**Search among crystals of three elements for a target effective electron mass**

Of 12 crystals of three elements, which reaches an effective electron mass of 0.194 mₑ, within 0.030 mₑ? Calculations with LDA in VASP answer this, one candidate at a time.

Earlier calculations give the minimum direct gap for each candidate, as follows.

| candidate | structure | minimum direct gap (eV) |
|---|---|---|
| AlGa4As5 | I-4 | 0.81 |
| Na5LiS6 | Amm2 | 1.60 |
| Al2CS | P3m1 | 2.34 |
| AlInAs2 | P-4m2 | 0.69 |
| MgSnO3 | P4mm | 1.48 |
| Y2CdSe4 | spinel | 0.39 |
| Zn5TeSe4 | R3m | 0.42 |
| ZrHf3O8 | C2/m | 3.70 |
| CaSiN2 | I-42d | 4.13 |
| LiInO2 | P6_3/mmc | 1.97 |
| AlIn5N6 | P31m | 0.38 |
| CsGe3P3 | Pmc2_1 | 1.27 |

Among crystals of three elements, those with a larger minimum direct gap have mostly had a larger effective electron mass in earlier results, and the search uses this.

The search starts with AlInAs2, which gives 0.056 mₑ. The value falls short of the target, so the next candidate has a larger minimum direct gap. MgSnO3, at 1.48 eV, gives 0.214 mₑ. With 0.214 mₑ, MgSnO3 meets the target.